Calculations with GLLB-SC in GPAW are used to find which of 10 crystals that contain germanium has an effective hole mass of 1.6 mₑ. Candidates are taken one by one, and a deviation of up to 0.1 mₑ is accepted. Relaxation of the structures was done earlier, using PBEsol.

The table below gives the band gap of every candidate, taken from earlier calculations.

```
candidate,structure,band gap (eV)
TiGeO4,Pmn2_1,3.6
GePbBi2Te5,P1,0.7
Si2Ge3Sn,C222_1,0.8
ZrSi4GeN8,Pm,4.5
TiGeO3,P4mm,2.9
Si3GeSn2,Imm2,0.4
CdGePbS4,I-4,3.4
Si3GeSn2N8,R3m,2.8
ZnGeP2,I-42d,1.9
MgGa2GeN4,I-4,3.5
```

Previous results for crystals that contain germanium suggest a link: a larger band gap mostly comes with a larger effective hole mass. The choice of candidates follows this. The first candidate is MgGa2GeN4. Its effective hole mass comes out as 0.6 mₑ. That is too low, so the next candidate has a larger band gap: ZrSi4GeN8, with 4.5 eV. It gives 1.6 mₑ. The result meets the target value 1.6 mₑ. This crystal is the one sought, found after two runs.